**A target elastic constant C33 among crystals that contain palladium**

We now seek, among 10 crystals that contain palladium, a crystal with an elastic constant C33 of 177 GPa, allowing 5 GPa. The elastic constant C33 is obtained with MACE-MPA-0 in MACE for one candidate after another. The following table gives, for each candidate, the formation energy obtained in earlier calculations.

| candidate | formation energy (eV/atom) |
|---|---|
| ZrTaZnPd (P4mm) | -0.19 |
| CoNi2Pd3Si3 (P3m1) | -0.27 |
| PdPt3Se8 (R-3) | -0.24 |
| V4Pd5 (I4/mmm) | -0.19 |
| MgTiPd2 (P4/mmm) | -0.64 |
| SrPd4O8 (R-3m) | -0.93 |
| Al2Au3Pd3 (R-3m) | -0.45 |
| FePd (R-3m) | 0.01 |
| Th2Au3Pd (P-6m2) | -0.73 |
| PdIrGe (P4/nmm) | -0.26 |

In earlier results for crystals that contain palladium, the crystals whose formation energy is higher mostly have an elastic constant C33 that is higher. This trend guides the choice.

The search starts with Al2Au3Pd3. Its elastic constant C33 is 97 GPa. To bring the value up, we move to a higher formation energy and take V4Pd5, at -0.19 eV/atom. The calculation gives 177 GPa. This crystal is therefore the one we were looking for.